The aim is to find the pressure at which the density of Ag3Au7Sn2Bi3 (P3m1) reaches 12.40 g/cm³, within 0.04 g/cm³, using optB88-vdW calculations in SIESTA. We can run the calculations at 0, 1.5, 3, 4.5 and 6 GPa, and at no other settings.

At 6 GPa, the first result is 12.77 g/cm³. Our value at this stage is too high, and pressure raises the density. The next setting is therefore 4.5 GPa, with a result of 12.60 g/cm³. The linear estimate through the last two points is about 2.7 GPa. At 3 GPa, the nearest setting available, the result is 12.41 g/cm³. The search is complete after three runs, since the value meets the tolerance.